The mean nearest-neighbour distance of NbAlO4 (Pbcn) is to reach 1.8870 Å within 0.0006 Å. The biaxial strain in the (001) plane needed is found by calculations with PBEsol in the unnamed code. Only the settings -2.4, -1.2, 0, +1.2 and +2.4 % are available for runs.

The first run, at +1.2 %, gives 1.8892 Å.

The value so far is too high. Since stretching a crystal usually moves its atoms apart, the next setting is 0 %, which gives 1.8868 Å.

That matches 1.8870 Å within tolerance, and the search stops here, after two runs.